Finding the thickness of a film with (001) faces that gives BaSe (rock salt) a chosen minimum direct gap

We seek the thickness of a film with (001) faces at which BaSe (rock salt) has a minimum direct gap of 2.75 eV, within 0.01 eV. The calculations use HSE06+D3(BJ) in VASP. The crystal structures were relaxed beforehand with PBEsol. Only the following settings can be computed: 6.6, 9.9, 13.1 and 16.4 Å.

First run: at 6.6 Å, the value is 2.94 eV. An extreme setting was tried first. The value there is too high. Only one direction is left open. Setting 13.1 Å is run next. It yields 2.70 eV.

The results at 6.6 Å and 13.1 Å bracket the target. We try 9.9 Å, which lies in between. The value is 2.75 eV. This is within tolerance. The answer is 9.9 Å, where the value is 2.75 eV. The search used three runs.

The runs are summarized in the following table. They appear in the order in which they were carried out.

```
thickness (Å)  minimum direct gap (eV)
6.6                               2.94
13.1                              2.70
9.9                               2.75
```